For Ga5InAsP5 (P3m1), the strain along [0001] under uniaxial stress is varied until the volume per atom is 23.186 Å³ within 0.020 Å³. Each run is a GFN1-xTB calculation in tblite. Runs are possible only at -1, 0, +1 and +2 %.

Run one is at 0 % and gives 23.070 Å³. Next run: +1 %, chosen because the value is too low and stretching a crystal usually gives it more volume. It gives 23.193 Å³. This is within the tolerance, so the search ends. Exactly 23.186 Å³ would need about +0.94 %, interpolated between the runs.